The question is at which biaxial strain in the (001) plane the effective hole mass of NbTl6AsSe8 (P-43m) reaches 0.811 mₑ, within 0.010 mₑ. Calculations with PBE in GPAW answer it. Only the settings -3, -2, -1 and 0 % are available for runs.

A first run at 0 % gives 1.091 mₑ.

The first run used a setting at one end of the range. Its result was too high. Only settings on one side now remain. The next run uses −2 %. It gives 0.887 mₑ.

A linear estimate from the last two runs gives about −2.7 %. The closest setting available is −3 %. The run there gives 0.811 mₑ.

The condition is fulfilled. No further runs are needed.